Target: a volume per atom of 28.67 Å³ within 0.70 Å³. Candidates: 14 crystals with the fluorite structure. Calculations: r2SCAN, VASP, one at a time.

Candidates and their known mean atomic mass:

```
candidate  mean atomic mass (u)
TiCl2                        40
CoSi2                        38
IrSi2                        83
HgSn2                       146
PtPb2                       203
ZrCl2                        54
CaF2                         26
CaBr2                        67
FeSi2                        37
CoCu2                        62
NiMo2                        84
SrI2                        114
NbAl2                        49
HfCl2                        83
```

The choice is guided by earlier results for crystals with the fluorite structure, in which those with a higher mean atomic mass mostly also have a larger volume per atom.

1. The first candidate is IrSi2. Its volume per atom: 15.27 Å³.
2. Since the last result is too low, the next candidate has a higher mean atomic mass: HgSn2, at 146 u, giving 28.76 Å³.

This crystal is the one sought, and the search ends.